This section looks for the strain along [100] under uniaxial stress at which the transverse strain of TiAl (P4/mmm) comes to 0.25 % (to within 0.06 %). The calculations use PBEsol in GPAW. Calculations can be run only at the following settings: -2, -1, +1 and +2 %.

The first run, at +1 %, gives -0.27 %.

As things stand the result is too low. We know that a crystal that is stretched in one direction usually shrinks across it, and this points towards -1 %. That setting gives 0.27 %.

Since this is close enough to 0.25 %, the search ends at this point.